At what pressure does the band gap of WMo3Se2S6 (Cm) come to 1.62 eV, within 0.02 eV? This is answered by calculations with PBE0@PBE, carried out in GPAW. Structural relaxation was done beforehand with r2SCAN+D3(BJ), and the values here were calculated on those structures. The data set contains runs for 0, 2, 4 and 6 GPa, and for no other settings.

The first setting tried is 0 GPa, and the result is 2.00 eV. The search started at one end of the available settings. That first value is too high, so the remaining candidates all lie on one side, and 2 GPa comes next. Its result is 1.82 eV. Drawing a straight line through the last two results puts the target near 4.2 GPa. The closest setting that can be used is 4 GPa, and it gives 1.71 eV. Following a straight line through the two most recent runs, the target would be met at roughly 5.6 GPa. At 6 GPa, the nearest setting, the result is 1.62 eV. Since this falls within the tolerance, the search is complete.